The question is which of 14 crystals of space group P-3m1 has a density of 5.01 g/cm³, within 0.20 g/cm³. We calculate the density with MACE-MPA-0 in MACE, one candidate at a time. Here's the mean atomic mass of each candidate, known before we start.

| candidate | mean atomic mass (u) |
|---|---|
| BaSr2Nb3O9 | 49.02 |
| TaW2 | 182.88 |
| LuY2N3 | 65.80 |
| SrSi2Pb2 | 111.64 |
| NiPtTe2 | 127.24 |
| Zr8Al2C3N3 | 53.86 |
| Ti3Be2Ga | 38.56 |
| Al2GaIn3O9 | 40.81 |
| AlInCu2Se4 | 73.10 |
| Ti4In2NO | 56.39 |
| NbMo2 | 94.94 |
| Sc2GaInO6 | 37.04 |
| Ti3Nb3C4 | 47.04 |
| HfMo2CN2 | 68.40 |

For crystals of space group P-3m1, the mean atomic mass and the density have mostly risen together in earlier results: a higher mean atomic mass, a higher density. That tells us where to look next.

Let's begin with NbMo2. Its density is 9.58 g/cm³. The value is above the target, so we move to Al2GaIn3O9, with its lower mean atomic mass of 40.81 u. It gives 6.16 g/cm³. We're over the target, so the next candidate should have a lower mean atomic mass. Sc2GaInO6 has 37.04 u, and it comes out at 4.89 g/cm³. This result falls within the tolerance, which makes this crystal the one being looked for.